# Finding a crystal of chosen density of states near the Fermi level among films that contain tungsten

One candidate at a time, the density of states near the Fermi level of 11 films that contain tungsten is calculated with r2SCAN in VASP until one comes to 0.46 states/eV per atom within 0.03 states/eV per atom. For each candidate, the mean nearest-neighbour distance from earlier calculations is as follows.

| candidate | crystal structure | film | mean nearest-neighbour distance (Å) |
|---|---|---|---|
| Ti2WMoC4(010) | C2/m | 7.6 Å | 2.08 |
| W2B(101) | I4/mcm | 9.0 Å | 2.32 |
| HfWC(11-20) | P3m1 | 6.2 Å | 2.10 |
| Ta2W2CN3(100) | Imm2 | 5.8 Å | 2.10 |
| NbW4(110) | I4/mmm | 6.7 Å | 2.69 |
| VWSi2Ge2(110) | P4/mmm | 6.8 Å | 2.53 |
| TaW3Si8(001) | C2/m | 7.9 Å | 2.53 |
| AuW(110) | CsCl type | 4.5 Å | 2.70 |
| WAs(110) | I4_1md | 7.1 Å | 2.50 |
| TaWMo3(010) | Cm | 4.5 Å | 2.56 |
| WMoSi4(110) | P4/mmm | 4.5 Å | 2.52 |

Earlier results suggest that, within films that contain tungsten, the density of states near the Fermi level is mostly higher where the mean nearest-neighbour distance is larger. This informs the next choice.

A first calculation, for WMoSi4(110), gives 0.58 states/eV per atom. Above target. Next is WAs(110), whose mean nearest-neighbour distance is smaller, at 2.50 Å. It returns 0.50 states/eV per atom. Too high, so the search moves to a smaller mean nearest-neighbour distance and takes W2B(101), with 2.32 Å. The result is 0.55 states/eV per atom. Against the rule of thumb, W2B(101) lands further from the target. The mean nearest-neighbour distance alone does not decide the outcome, and the search goes on. As the value is above the target, HfWC(11-20) is chosen next for its smaller mean nearest-neighbour distance of 2.10 Å. It yields 0.59 states/eV per atom. The rule of thumb fails for HfWC(11-20), whose result lies further from the target. The mean nearest-neighbour distance is not the only factor. The search goes on. As the value is above the target, Ti2WMoC4(010) is chosen next for its smaller mean nearest-neighbour distance of 2.08 Å. It yields 0.48 states/eV per atom. This crystal is the one sought, and the search ends.